**Finding the biaxial strain in the (0001) plane that gives In3Ni2 (P-3m1) a chosen density**

For In3Ni2 (P-3m1), the density should reach 8.202 g/cm³, within 0.020 g/cm³. The biaxial strain in the (0001) plane needed is found with PET-OMat-S in UPET. The choice is limited to -2, -1, 0, +1 and +2 %, since runs are possible only there.

At 0 %, the first run gives 8.436 g/cm³. So far the result is too high, and stretching a crystal usually lowers its density. The search therefore continues with +2 %, giving 8.192 g/cm³. That is close enough to 8.202 g/cm³. The search needed two runs in all. By interpolation, the value 8.202 g/cm³ itself lies at about +1.92 %.